# Searching crystals that contain arsenic for a given minimum direct gap

The search covers 14 crystals that contain arsenic and seeks a minimum direct gap of 1.7 eV, within 0.2 eV. Each step is one r2SCAN0 calculation in VASP. The crystal structures were relaxed beforehand with PBE. For all candidates, the mean atomic mass is already available:

| candidate | mean atomic mass (u) |
|---|---|
| Ga2SbAs (P-4m2) | 84 |
| Al3SbAs2 (Pm) | 59 |
| Ga3As2P (I-4m2) | 65 |
| Al3As2P (I-4m2) | 44 |
| Ga4SbAsP2 (Pmm2) | 67 |
| RbMg2AsS (I-4m2) | 48 |
| Li3GaMo2As2O14 (P-1) | 30 |
| GaIn2As3 (I-4m2) | 87 |
| VBi2AsO8 (I-4) | 56 |
| Ga2AsP (P-4m2) | 61 |
| AlGaIn2As4 (Pmm2) | 78 |
| Li3AlMo2As2O14 (P-1) | 28 |
| GaBAs2 (R3m) | 58 |
| Al2SbAs (P-4m2) | 63 |

For crystals that contain arsenic, a higher mean atomic mass has mostly gone with a smaller minimum direct gap in earlier results, and the choice follows this.

For RbMg2AsS, the first candidate, the minimum direct gap is 2.6 eV.

To lower the result, the next crystal has a higher mean atomic mass: Al3SbAs2, 59 u, giving 2.6 eV.

Too high, so next a crystal with a higher mean atomic mass: Ga4SbAsP2, at 67 u. It gives 2.0 eV.

The result is above the target. A higher mean atomic mass is needed, so AlGaIn2As4 (78 u) comes next and gives 1.7 eV.

This is the crystal sought, and the search stops here after four runs.